## Identifying a crystal with the required ionisation energy among films that contain magnesium

From a set of 10 films that contain magnesium, a crystal with an ionisation energy of 4.01 eV is sought, with a tolerance of 0.09 eV. The ionisation energy is computed for one candidate at a time using r2SCAN+rVV10 in VASP. The atomic positions and cell parameters were fixed at the result of a preceding relaxation with PBEsol.

The band gap of each candidate is known from earlier calculations and is listed below.

| candidate | crystal structure | film | band gap (eV) |
|---|---|---|---|
| MgO(110) | rock salt | 13.4 Å | 2.62 |
| CaMg2Sb2(0001) | P-3m1 | 22.4 Å | 1.39 |
| MgSnN2(11-20) | R3m | 3.4 Å | 1.48 |
| MgZn4S5(100) | I-4 | 8.6 Å | 2.13 |
| MgTiO3(0001) | – | 9 Å, Mg at the surface | 4.13 |
| LiMgN(101) | P4_2/mmc | 11.5 Å | 1.55 |
| MgTi2SnO6(0001) | – | 9 Å, Sn at the surface | 3.17 |
| MgZnSe2(11-20) | P3m1 | 8.2 Å | 2.96 |
| MgTi2GeO6(0001) | – | 9 Å, Ge at the surface | 2.73 |
| Mg3Zn5Sn2O10(11-20) | – | 8 Å, Sn at the surface | 2.16 |

For films that contain magnesium, previous results indicate that the ionisation energy is mostly higher where the band gap is larger. The next candidate is chosen on this basis.

MgTiO3(0001) is taken as the first candidate. The calculated ionisation energy is 6.35 eV.

Being above the target, this result points to a crystal with a smaller band gap. Mg3Zn5Sn2O10(11-20), whose band gap is 2.16 eV, gives 5.59 eV.

As the result is too high, a candidate with a smaller band gap is taken next. For CaMg2Sb2(0001) (1.39 eV), the calculation gives 4.03 eV.

This crystal is therefore the one sought, and the search ends after three runs.